# Search for a target minimum direct gap among crystals of three elements

The aim is to find, among 15 crystals of three elements, one with a minimum direct gap of 3.24 eV to within 0.20 eV. Candidates are calculated one after another using DD-r2SCANH in VASP. The calculations start from structures previously relaxed with r2SCAN.

The mean atomic mass is already known for every candidate and is listed below.

| candidate | structure | mean atomic mass (u) |
|---|---|---|
| ScGaN2 | C2/m | 35.67 |
| Al2InSb3 | I-4m2 | 89.01 |
| HfAlAu | half-Heusler | 134.15 |
| LiZnSb | half-Heusler | 64.69 |
| CuScO2 | P6_3/mmc | 35.12 |
| Al2InAs3 | I-4m2 | 65.59 |
| CsCd4P3 | P4/mmm | 84.43 |
| CdTiO3 | I4/mcm | 41.65 |
| Si3SnO8 | Cmmm | 27.58 |
| TaAgO3 | cubic perovskite | 67.36 |
| LiNbO3 | R-3 | 29.57 |
| Hf3GeO8 | Cmmm | 61.34 |
| RbScO2 | P6_3/mmc | 40.61 |
| Lu2Si2O7 | C2/m | 47.10 |
| ZnBeS2 | I-42d | 34.63 |

Guided by earlier results for crystals of three elements, in which a higher mean atomic mass mostly came with a smaller minimum direct gap, the search picks its candidates accordingly.

1. For the first candidate, Al2InAs3, the minimum direct gap comes out as 1.99 eV.
2. The value is below the target. Moving to a lower mean atomic mass, the search turns to Lu2Si2O7 (47.10 u), which gives 8.26 eV.
3. According to a linear estimate from the last two results, the target corresponds to a mean atomic mass of about 61.90 u. The nearest remaining candidate is Hf3GeO8, at 61.34 u, which yields 3.39 eV.

This crystal is therefore the one sought, and the search ends.